We run VASP 6.6.1 with SCAN on Pt3Sn (Cu3Au type) and change the pressure until the volume per atom lands on 15.437 Å³, within 0.030 Å³. We can only run calculations at 0, 3, 6, 9 and 12 GPa, so those are the settings we have to work with.

Running first at 0 GPa, we get 15.784 Å³.

Right now we are too high. Here the physics helps: pressure lowers the volume per atom. That points us to 6 GPa, which gives 15.420 Å³. We are within the tolerance now, so we can stop. In total it takes two runs.